Task: find the pressure that gave AlCuAgPt (Pmmm) a Fermi velocity of 7.076 ×10⁵ m/s, to within 0.010 ×10⁵ m/s. The calculations were done with PBE in FLEUR. The calculations started from structures that had been relaxed with PBEsol. The available settings were 0, 3, 6 and 9 GPa, and no calculations were made between or beyond them.

The first run, at 0 GPa, gave 7.044 ×10⁵ m/s.
With the first run at the end of the available range and its result too low, every remaining candidate lay on one side. We took 3 GPa next and obtained 7.093 ×10⁵ m/s.
We found that the target of 7.076 ×10⁵ m/s fell between the results for 0 GPa and 3 GPa, which were adjacent settings. Neither was within the tolerance. The best available setting was therefore 3 GPa, with 7.093 ×10⁵ m/s, and a straight line between the two results suggested about 2.0 GPa.